Calculations with r2SCAN+D3(BJ), performed in VASP, were used to establish at which biaxial strain in the (0001) plane the band gap of GaSe (R3m) came to 1.450 eV within a tolerance of 0.040 eV. Only the settings -2, -1, 0, +1 and +2 % were accessible to the calculations.

The initial setting was +2 %, for which 0.925 eV was obtained. Because the opening run sat at an extreme of the range and its result fell short of the target, the search continued from the one side left open. Setting 0 % was tried next and yielded 1.440 eV. This value satisfied the tolerance set for the target, and the search finished after two runs in total.